The aim is to find, among 9 crystals of space group Cc, one with a minimum direct gap of 4.03 eV, give or take 0.20 eV. Candidates are calculated one by one with GLLB-SC in GPAW. For the record, r2SCAN was used to relax the crystal structures before these values were calculated. For every candidate, the mean atomic mass is known in advance, as the table shows.

```
candidate  mean atomic mass (u)
SnSeS                     76.58
AlIn2N3                   49.77
Si5GeN8                   23.22
ZnSiAsP                   49.84
MgZn3O4                   35.56
Na4SnO3                   32.33
AlGa2N3                   34.74
Ca2MgTe3                  81.21
AlB2N3                    15.10
```

Among crystals of space group Cc, a higher mean atomic mass has mostly gone with a smaller minimum direct gap in earlier results. That is used here to pick candidates.

Candidate one is MgZn3O4, and it gives 3.26 eV. Since the value falls short, we turn to Si5GeN8, with a lower mean atomic mass of 23.22 u. The result is 6.64 eV. A linear estimate from the last two results points to a mean atomic mass of about 32.75 u. The closest remaining candidate is Na4SnO3 (32.33 u), which gives 4.13 eV. This crystal fits the target, and the search ends here.